For BaZn2O3 (Immm), we look for the share of Zn replaced by In giving a lattice parameter b of 4.3243 Å, accepting results within 0.0040 Å. The calculations use r2SCAN+D3(BJ) in the unnamed code. Only the settings 0, 5.56, 10 and 25 % are available for runs in this workflow.

Starting at 25 % gives a value of 4.3662 Å. The first run used a setting at the end of the available range, and its result was too high. Only settings on one side therefore remain, and the next to try is 5.56 %, which gives 4.3123 Å. A linear estimate from the last two results puts the target at roughly 9.9 %, so the next run is at 10 %. It gives 4.3250 Å. That is within the tolerance of the target value, and no further runs are needed.